Target: Young's modulus of 167.75 GPa (tolerance 3.00 GPa). Candidates: 15 crystals of four elements. Method: PET-OMat-S+D3(BJ), UPET, one candidate per run. The table lists the mean nearest-neighbour distance of every candidate, taken from earlier calculations.

```
candidate	mean nearest-neighbour distance (Å)
Al4SeC2S (I-4)	2.0739
Cd6Te4SeS (P3)	2.6758
Ga5Sb3AsP (P1)	2.4752
ZrHfN2Cl2 (C2/m)	2.3191
Re3Te2Se2Br (P-1)	2.5738
AlGa4In2P7 (Imm2)	2.4011
LuAgTeSe (R3m)	2.8641
AlInSbP (Cm)	2.4864
LiGeBSe4 (I-4)	2.1776
BiSbSe2I2 (P2_1/m)	2.8672
W3MoTe4Se4 (Pm)	2.5951
Cs2V2I3Br3 (P-6m2)	2.9560
In4Sb2AsP (P-42m)	2.6637
WMoSe2S2 (Pm)	2.4434
In3Sb3Te8Se (Cm)	2.9338
```

Trend used for selection, valid for crystals of four elements: a larger mean nearest-neighbour distance usually goes with a lower Young's modulus, according to earlier results. Candidate 1: LiGeBSe4, result 42.60 GPa. Below target. A candidate with a smaller mean nearest-neighbour distance is taken: Al4SeC2S, mean nearest-neighbour distance = 2.0739 Å, giving 166.70 GPa. The crystal sought has been found, after two runs.